## Mean nearest-neighbour distance of ZrHfN (Cmmm) as a function of strain along [010] under uniaxial stress

At which strain along [010] under uniaxial stress does ZrHfN (Cmmm) have a mean nearest-neighbour distance of 2.2432 Å, within 0.0002 Å? To be answered by r2SCAN calculations in the unnamed plane-wave code. Runs are available only at -2, -1, 0, +1 and +2 %.

Initial setting +2 %, result 2.2441 Å. Value so far is too high. Since stretching a crystal usually moves its atoms apart, the next setting is +1 %, which gives 2.2436 Å. A line through the last two results gives about +0.2 %. Nearest setting is 0 %, result 2.2431 Å. 0 % gives 2.2431 Å, which meets the target of 2.2432 Å. Three runs in total.